The pressure at which the volume per atom of TiCoSb (half-Heusler) equals 16.705 Å³ within 0.030 Å³ is sought. Calculations are carried out with r2SCAN in the unnamed code. Only the settings 0, 2, 4 and 6 GPa are available for runs.

The search is started at 4 GPa, where 16.302 Å³ is found.

The value obtained so far is too low. Since pressure lowers the volume per atom, the next run is made with 0 GPa, which gives 16.707 Å³. This result is accepted as within the tolerance, and the search is concluded.